### Searching among crystals of two elements for a given volume per atom

We have 11 crystals of two elements and want one with a volume per atom of 16.2 Å³, allowing 0.5 Å³. Calculations with PBEsol in VASP 6.6.1 are made for one candidate at a time.

The table below lists the mean atomic mass of each candidate, which is already known.

```
candidate,structure,mean atomic mass (u)
Ti2Ni,cubic Laves,51
ScB2,fluorite,22
NaB,CsCl type,17
TiB,zinc blende,29
Ta2N3,Ia-3,81
CdS,wurtzite,72
C3N4,P-43m,13
SnH2,P2_1,40
ZrN,rock salt,53
MoTe2,fluorite,117
Mg2Sn,antifluorite,56
```

Earlier results for crystals of two elements show that those with a higher mean atomic mass mostly have a larger volume per atom. We use this to guide the choice.

The first candidate is C3N4, and its volume per atom comes out as 5.8 Å³.

We fall short of the target, so the next candidate is Ta2N3, with a higher mean atomic mass of 81 u. Its result is 11.5 Å³.

The value lies below the target. Moving to a higher mean atomic mass, we calculate MoTe2, whose mean atomic mass is 117 u, and get 23.5 Å³.

With three runs completed, the search has found nothing, and it is worth seeing why it stops. The rule guiding the search, applied to the results so far, calls for a mean atomic mass between 81 u and 117 u when aiming at 16.2 Å³. No untried candidate falls between those values. The closest we came was 11.5 Å³, for Ta2N3.